The search looks among 8 films that contain zinc for one with a surface energy of 0.881 J/m², within 0.040 J/m². Each candidate is calculated in turn with PBEsol+D3 in SIESTA 5.4.2. The table lists the candidates with their mean nearest-neighbour distance. The values come from earlier calculations.

| candidate | crystal structure | film | mean nearest-neighbour distance (Å) |
|---|---|---|---|
| Zn2CdO3(100) | Cmc2_1 | 10.1 Å | 1.9623 |
| MgZnSe2(11-20) | R3m | 8.2 Å | 2.4510 |
| ZnHg2Te3(010) | Imm2 | 6.9 Å | 2.7054 |
| ZnS(110) | zinc blende | 5.8 Å | 2.2863 |
| Zn3Te2Se(11-20) | P3m1 | 4.3 Å | 2.5027 |
| K2Zn6O7(100) | P4_2/mnm | 10.8 Å | 2.0146 |
| ZnF2(110) | rutile | 13.6 Å | 1.9843 |
| ZnO(110) | zinc blende | 6.4 Å | 1.9064 |

Earlier results for films that contain zinc suggest a rule. A larger mean nearest-neighbour distance mostly comes with a lower surface energy. Candidates were chosen with this in mind.

The first candidate is ZnO(110). Its surface energy is 1.582 J/m². This is too high. A crystal with a larger mean nearest-neighbour distance is next. This is ZnS(110), with a mean nearest-neighbour distance of 2.2863 Å. It gives 0.878 J/m². This crystal is the one sought. The search needed two runs in total.